This search asks which of 8 crystals of space group P6_3/mmc reaches a Fermi velocity of 5.690 ×10⁵ m/s, within 0.500 ×10⁵ m/s. We use r2SCAN in GPAW and calculate one candidate at a time. Before these calculations, the structures had been relaxed with another method, PBEsol. The mean atomic mass is already known for every candidate and is listed in the table below.

| candidate | mean atomic mass (u) |
|---|---|
| CoSi | 43.5 |
| NiSi | 43.4 |
| FeSi | 42.0 |
| AlSb | 74.4 |
| CuF | 41.3 |
| Au | 197.0 |
| Pd | 106.4 |
| Ag | 107.9 |

Among crystals of space group P6_3/mmc, earlier results show that the Fermi velocity is mostly higher when the mean atomic mass is higher. This guided which candidate we tried.

The first candidate is CoSi, and its Fermi velocity comes out as 3.611 ×10⁵ m/s. We need to bring the value up, so the next crystal should have a higher mean atomic mass. We pick AlSb (74.4 u) and get 5.512 ×10⁵ m/s. This crystal fulfils the target of 5.690 ×10⁵ m/s. It is the one we were looking for, found after two runs.